For Mo4Te7Se (P3m1), I'm looking for the strain along [1-100] under uniaxial stress that gives a band gap of 0.417 eV ± 0.005 eV, using rev-vdW-DF2 in VASP. Calculations were possible at -1, -0.5, 0, +0.5 and +1 %, and at no other settings.

Run 1 at -0.5 % comes out at 0.448 eV.

Above target. To see which way to go, the next run is at +0.5 %, with 0.387 eV.

A linear estimate gives about +0.01 %. The closest available setting is 0 %, with 0.415 eV.

That meets the target of 0.417 eV within the tolerance. The search is finished.